Calculations with CHGNet 0.3.0 in the chgnet package are carried out at several settings of biaxial strain in the (0001) plane in order to determine where the strain normal to the plane of NiCu3 (R-3m) reaches -1.0 %, within 0.1 %. Calculations are available only at the following settings: -1, -0.5, +0.5 and +1 %.

The search begins at +0.5 %, where the result is -0.5 %.

The present value is too high. As a crystal that is stretched in a plane usually gets thinner across it, the appropriate next setting is +1 %. The calculation at this setting gives -1.0 %. As this lies within the tolerance, the search terminates here.